Our goal is an ionisation energy of 3.9 eV, within 0.1 eV, among 13 films that contain aluminium. We compute the ionisation energy of one candidate after another with PBE in Quantum ESPRESSO 7.5.

We already know the band gap of each candidate from previous calculations. The values are as follows.

```
candidate          crystal structure                     film  band gap (eV)
Y2ScAlN4(11-20)                 R-3m                    4.9 Å            0.4
Al4N3F3(100)                      C2                    8.2 Å            2.4
Al2In2AsP3(11-20)                  –   8 Å, As at the surface            1.5
Al3Ga2As3P2(100)                Imm2                    4.0 Å            1.9
MgAl2N2(11-20)                  R-3m                    6.1 Å            0.9
Al2GaAsN2(100)                  P2_1                   10.3 Å            1.5
AlGaO3(10-11)                    R-3                    4.1 Å            2.5
ScAlO3(001)                     C2/m                    5.8 Å            3.4
Al5In2N7(0001)                     –  15 Å, In at the surface            0.4
AlGa2In2P5(11-20)                R3m                    8.0 Å            1.4
AlGaWO6(100)                 P-42_1m                    9.2 Å            1.4
Li3Al2GaO6(10-10)               P31m                    9.3 Å            2.1
GaAlN2(11-20)                   P3m1                    9.5 Å            2.2
```

For films that contain aluminium, earlier results link a larger band gap to a higher ionisation energy in most cases. We let this steer the search.

We start with AlGaO3(10-11), whose ionisation energy comes out at 6.1 eV.

We need a lower value, so we choose AlGa2In2P5(11-20), with a smaller band gap of 1.4 eV. Its result is 5.4 eV.

The value is too high. Next comes Y2ScAlN4(11-20), whose band gap of 0.4 eV is smaller, and it gives 3.2 eV.

Linear estimate: a band gap of about 0.7 eV. Among the remaining crystals, MgAl2N2(11-20) (0.9 eV) comes nearest, and its result is 4.0 eV.

The result lies within the tolerance of the target, which makes this the crystal we seek.